Finding the share of O replaced by N that gives TaNbO5 (Pm) a desired lattice parameter c

For TaNbO5 (Pm), the share of O replaced by N is sought at which its lattice parameter c comes to 6.773 Å, within 0.004 Å, by means of PBEsol calculations performed with Quantum ESPRESSO. Calculations are available only at 0, 5, 10 and 20 %, so the answer can be given only in terms of these settings.

The search begins at 5 %, where the calculation yields 6.794 Å. With the value too high and only one point available, it is unclear which way the setting should move, so a further run is made at 0 %, where the result is 6.771 Å. With this value inside the tolerance, the search is complete, having taken two runs in total. If one interpolates between the runs, exactly 6.773 Å is expected at about 0.43 %.